# Finding a crystal with a wanted bulk modulus among crystals of space group Imm2

Which of 12 crystals of space group Imm2 has a bulk modulus of 252.02 GPa, within 2.00 GPa? To find out, I calculated the bulk modulus of the candidates one at a time with PET-OMat-S in UPET 0.3.1. For each candidate, the mean nearest-neighbour distance has been calculated previously and is given in the following table.

| candidate | mean nearest-neighbour distance (Å) |
|---|---|
| InFe2Pb | 2.668 |
| In2AuSb3 | 2.753 |
| Zn3SeS2 | 2.377 |
| ZnHg2Te3 | 2.749 |
| Al5As3P2 | 2.416 |
| Mg2ZnCd4HgTe8 | 2.794 |
| Ga2InAs3 | 2.519 |
| AlGa2P2N | 2.183 |
| Ga2In3Sb4As | 2.728 |
| HfTi2CN2 | 2.154 |
| ZnHg2SeS2 | 2.461 |
| AlGa2As3 | 2.485 |

For crystals of space group Imm2, earlier results indicate that the bulk modulus is mostly lower where the mean nearest-neighbour distance is larger. The choice of candidates followed this.

1. I began with Al5As3P2, whose bulk modulus came out as 72.54 GPa.
2. The result being too low, the next candidate was HfTi2CN2, which has a smaller mean nearest-neighbour distance (2.154 Å). It gave 251.05 GPa.

The search can stop here, as this crystal matches the target value, 252.02 GPa.